Finding the share of S replaced by Se at which Na3SbS4 (I-43m) reaches a given density

We want to find the share of S replaced by Se that brings the density of Na3SbS4 (I-43m) to 3.350 g/cm³, with a tolerance of 0.060 g/cm³, using PET-OMat-S calculations in UPET. We are restricted to the settings 0, 25, 50, 75 and 100 %, and no other runs can be performed.

We begin at 25 % and obtain 3.059 g/cm³.
The value is below the target. Since one run alone does not show the direction, we try 50 % next and obtain 3.317 g/cm³.
That is close enough to 3.350 g/cm³ to meet the tolerance, and the search is therefore finished.